### Target mean nearest-neighbour distance of MgSiO3 (C2/m): scan over biaxial strain in the (100) plane

Calculations with rigid-ion Morse in LAMMPS were run for MgSiO3 (C2/m) to find the biaxial strain in the (100) plane giving a mean nearest-neighbour distance of 1.7041 Å, within 0.0010 Å. The available settings were -3, -1.5, 0, +1.5 and +3 %, and no runs were made at other values.

The search began with a run at 0 % and a result of 1.6899 Å. Because stretching a crystal usually moves its atoms apart, a value that was too low pointed towards +3 %. The run at +3 % gave 1.7037 Å. This was within the tolerance, and the search ended there.